Basal-plane Drude plasma energy of TiC (rock salt) as a function of biaxial strain in the (001) plane

For TiC (rock salt), the biaxial strain in the (001) plane is varied until the calculated basal-plane Drude plasma energy equals 3.68 eV within 0.01 eV. All runs use PBEsol in Quantum ESPRESSO. Calculations are available only at the following settings: -1.6, -0.8, +0.8 and +1.6 %.

At +0.8 %, the initial run gives 3.60 eV. The value is too low, and one run alone does not indicate the direction of change. A second run at +1.6 % gives 3.57 eV. From a straight line through the previous two points, the target should be reached at roughly -1.33 %. The next run, at -1.6 %, gives 3.68 eV. The result agrees with the target of 3.68 eV within the tolerance, so no further runs are needed.